The minimum direct gap of MgBr2 (CdI2 type) should reach 5.763 eV within 0.010 eV. The number of layers is varied to find the point. Method: HSE06@PBE, program: GPAW 26.7.0. The crystal structures were relaxed beforehand with PBE+D3(BJ). The available settings are 1, 2, 3 and 4 layers. No others can be run.

Starting point: 3 layers. Result: 5.801 eV.

This is too high. One run does not show which way to go, so a second run is made at 2 layers. It gives 5.866 eV.

The last step went the wrong way. The next run is at 4 layers, on the other side. It gives 5.758 eV.

This is within the tolerance. The search ends here.